This search covers 9 crystals that contain lithium. The goal is a formation energy of −1.27 eV/atom, within 0.10 eV/atom. Candidates are calculated one at a time with LDA in the unnamed code.

For each candidate, the volume per atom is already known from previous calculations. The table collects them.

| candidate | volume per atom (Å³) |
|---|---|
| Li8SnO6 (P6_3cm) | 9.3 |
| Li2BiAsO6 (P4/m) | 10.7 |
| Li2S5N2O (C2) | 14.6 |
| LiAlO2 (P6_3/mmc) | 9.5 |
| Li2FeNiO4 (I-4m2) | 7.7 |
| LiHf2 (I4/mmm) | 19.5 |
| LiTiPO5 (Pnma) | 10.3 |
| Li3PS4 (I-42m) | 18.3 |
| LiBiSO (P4/nmm) | 15.6 |

The choice is guided by earlier results for crystals that contain lithium. In those, the volume per atom and the formation energy mostly increase together. A larger volume per atom therefore points to a higher formation energy.

First comes LiTiPO5. The calculated formation energy is −2.95 eV/atom.

The result is below the target. The next candidate should have a larger volume per atom. We take Li3PS4, whose volume per atom is 18.3 Å³. It gives −1.04 eV/atom.

We are above the target. Next is LiBiSO, with a smaller volume per atom of 15.6 Å³. Its result is −1.31 eV/atom.

The value agrees with −1.27 eV/atom within the tolerance. So this crystal is the one we wanted.